### Band gap of crystals of space group Pmm2 that contain phosphorus: search for a target value

The aim is a crystal among 8 crystals of space group Pmm2 that contain phosphorus whose band gap is 1.7 eV, within 0.1 eV. The band gap is obtained with MS2 in VASP 6.6.1 for one candidate after another. Below is the volume per atom of each candidate, taken from earlier calculations.

| candidate | volume per atom (Å³) |
|---|---|
| Al2Ga2PN3 | 12.699 |
| Al2In2PN3 | 14.854 |
| Al2B2PN3 | 9.470 |
| AlGaSbP | 24.311 |
| Al3InP3N | 18.350 |
| Al2InP3 | 21.996 |
| Al3InAsP3 | 22.226 |
| Al3InSbP3 | 23.704 |

Among crystals of space group Pmm2 that contain phosphorus, a larger volume per atom has mostly gone with a larger band gap in earlier results. The search uses this to pick the next candidate. Al3InP3N comes first and gives a band gap of 1.3 eV. The target lies above this value, so Al3InAsP3, at a larger volume per atom of 22.226 Å³, is calculated next: 1.7 eV. The crystal matches the target of 1.7 eV. The search ends after two runs.